We look for the biaxial strain in the (0001) plane at which the in-plane stress of B2PN (R3m) reaches 4.42 GPa, within 1.00 GPa, using PET-MAD-S 1.6 in UPET 0.3.1. Only the settings -2, -1, +1 and +2 % are available for runs.

Starting at -1 %, the calculation yields -5.05 GPa. It is known that more stretching needs more tensile stress. As the current value is too low, the search moves to +2 % and obtains 9.29 GPa. Drawing a straight line through the last two points puts the target near +1.0 %. We run the closest available setting, +1 %, and get 4.78 GPa. Since this falls within the tolerance, no further run is needed.